I looked for the biaxial strain in the (001) plane at which the birefringence of NaF (rock salt) comes to -0.0038, within 0.0004, using PBEsol in VASP 6.6.1. We can only run the calculations at -1.6, -0.8, 0, +0.8 and +1.6 %.

The first setting is 0 %. The result is 0.0000. The value lies above the target. To learn which way to go, a second run was made at +1.6 %, giving -0.0040. That is within the tolerance of the target, so the search ends here.